# Finding a crystal with a given ionisation energy among films that contain tin

Among 12 films that contain tin, we looked for one with an ionisation energy of 4.583 eV, allowing 0.100 eV, and evaluated the candidates one by one with PBE in VASP. Earlier calculations give the band gap of each candidate, listed below.

| candidate | crystal structure | film | band gap (eV) |
|---|---|---|---|
| SiGe2Sn(100) | C2/m | 6.8 Å, H-capped | 0.2 |
| La2NiSnO6(010) | P2_1/c | 5.8 Å | 0.6 |
| Zn2SnO4(010) | Pbam | 9.7 Å | 1.3 |
| SnC(110) | zinc blende | 5.4 Å, H-capped | 2.4 |
| Sn2SeS(11-20) | R-3m | 4.2 Å | 1.3 |
| SnSe2(001) | Fd-3m | 5.5 Å | 0.7 |
| Rb2SnF6(10-10) | P-3m1 | 5.4 Å | 5.2 |
| SiSn(110) | zinc blende | 8.6 Å, H-capped | 1.1 |
| Sn2Pb3Se3S2(11-20) | R-3m | 4.3 Å | 1.4 |
| SnGeSiC(11-20) | P3m1 | 3.7 Å | 0.7 |
| SnS(110) | Pnma | 9.5 Å | 0.9 |
| HfSn3O8(010) | Cmmm | 6.9 Å | 1.7 |

For films that contain tin, earlier results show a higher ionisation energy mostly where the band gap is larger, so this trend guides the search. We started with SnS(110), which gives 5.161 eV. Since the result is too high, we chose SiGe2Sn(100), whose band gap is smaller at 0.2 eV, and obtained 4.415 eV. A linear estimate from the last two results points to a band gap of about 0.4 eV. Among those left, La2NiSnO6(010) (0.6 eV) is closest, with a result of 4.529 eV. With this the target of 4.583 eV is met within the tolerance, and this crystal is the answer.